## Finding the thickness of a film with (110) faces that gives HgSe (zinc blende) a chosen band gap

The question here is at which thickness of a film with (110) faces the band gap of HgSe (zinc blende) reaches 1.458 eV, within 0.030 eV. I answered it with HSE06 calculations in VASP. The crystal structures had been relaxed with PBEsol before these calculations. Runs are possible only at the following settings: 6.6, 8.8, 10.9 and 13.1 Å.

The first run, at 8.8 Å, gives 1.279 eV. This is too low. One result is not enough to tell which way to change the setting. I therefore tried 10.9 Å, which gives 1.014 eV. The last change took the value further from the target. The next setting, 6.6 Å, lies in the opposite direction. It gives 1.448 eV. This result is within the tolerance of the target. The search ends here.